## Tuning the lattice parameter c of La2WMoN6 (Pmm2) by pressure

Which pressure gives La2WMoN6 (Pmm2) a lattice parameter c of 4.84 Å? The tolerance is 0.03 Å. Runs with SevenNet-0 in SevenNet settle this. Each run must use one of the settings 0, 2.5, 5 and 10 GPa.

At 2.5 GPa the result is 4.42 Å.

The result up to now is too low. The relevant fact is that pressure usually shortens the lattice parameters. This points toward 0 GPa. At 0 GPa the value is 4.83 Å.

The result matches the target of 4.84 Å within the tolerance. The search stops after two runs.